We look for a crystal with a volume per atom of 20.037 Å³, within 0.400 Å³, among 12 crystals that contain molybdenum. Each candidate is calculated separately with r2SCAN+rVV10, using VASP 6.6.1. For all candidates, the mean atomic mass is known in advance, as shown below.

| candidate | structure | mean atomic mass (u) |
|---|---|---|
| Mo4Te7Se | Pm | 113.00 |
| TiMo3Se4S4 | Pmm2 | 64.99 |
| VWMo2Te8 | Pm | 120.62 |
| AgMo3 | Cu3Au type | 98.93 |
| TiAl2Mo | P4/mmm | 49.45 |
| WMo3Te7Se | P3m1 | 120.32 |
| WMoSe3S | P3m1 | 91.46 |
| WMoSe2S2 | Pm | 83.64 |
| TaMo2Te4Se2 | P3m1 | 115.69 |
| WMo3Te3Se3S2 | Pm | 96.29 |
| ReMoTe2S2 | P3m1 | 100.25 |
| WMoSe2S2 | Cm | 83.64 |

Previous work on crystals that contain molybdenum indicates that a higher mean atomic mass usually accompanies a larger volume per atom. This relation helps decide which candidate to try next.

Starting with WMo3Te7Se, we obtain 25.098 Å³.

The result lies above the target, so the next choice is WMoSe3S, with a lower mean atomic mass of 91.46 u. This gives 20.033 Å³.

The result falls within the tolerance, so this crystal is the one sought, found after two runs.